Screening crystals that contain gallium for a chosen estimated Vickers hardness

Among 16 crystals that contain gallium, we are looking for one with an estimated Vickers hardness of 6.5 GPa, within 0.3 GPa. We compute the estimated Vickers hardness for one crystal after another, using PET-MAD-S 1.6 in UPET 0.3.1. From earlier calculations, we already know the formation energy of each candidate:

| candidate | structure | formation energy (eV/atom) |
|---|---|---|
| Ga3In2N5 | R3m | −0.372 |
| Al7GaP8 | Pm | −0.704 |
| Ga4SbAsP2 | Cm | −0.378 |
| Ga3In2As2N3 | C2 | −0.262 |
| Ga6Sb3AsP2 | Pm | −0.304 |
| Ga5SbAs2P2 | Imm2 | −0.400 |
| Ga2InSb3 | I-4m2 | −0.222 |
| GaIn3Sb2As2 | Cm | −0.298 |
| Ga3InSb2As2 | Fmm2 | −0.296 |
| GaAlP2 | P3m1 | −0.622 |
| Al3GaIn2N6 | Cm | −0.914 |
| GaIn4Sb2P3 | R3m | −0.234 |
| Al5GaAs3P3 | Cm | −0.636 |
| Ga2In3N5 | Imm2 | −0.300 |
| Ga6Sb3As2P | Pm | −0.308 |
| Ga3In3AsP5 | P3m1 | −0.400 |

To choose the next candidate, we lean on earlier results for crystals that contain gallium, which show that those with a higher formation energy mostly have a lower estimated Vickers hardness.

Starting with GaIn3Sb2As2, the estimated Vickers hardness is 3.7 GPa. With the value below the target, Ga5SbAs2P2 is tried next for its lower formation energy of −0.400 eV/atom. The result is 6.3 GPa. The answer is Ga5SbAs2P2, with 6.3 GPa, found after two runs.